Target: a uniaxial stress of 0.426 GPa for MnSnSe3 (R3), within 0.090 GPa. The setting varied is strain along [0001] under uniaxial stress, and each run uses MACE-MPA-0 in MACE 0.3.16. The choice of setting is confined to -2, -1, +1 and +2 %.

A first run at -1 % yields -0.480 GPa. The value so far is too low. Since more stretching needs more tensile stress, the next setting is +2 %, which gives 0.945 GPa. The straight line through the two most recent runs meets the target at about +0.9 %. At +1 %, the nearest setting, the result is 0.464 GPa. This is within the tolerance, so the search ends.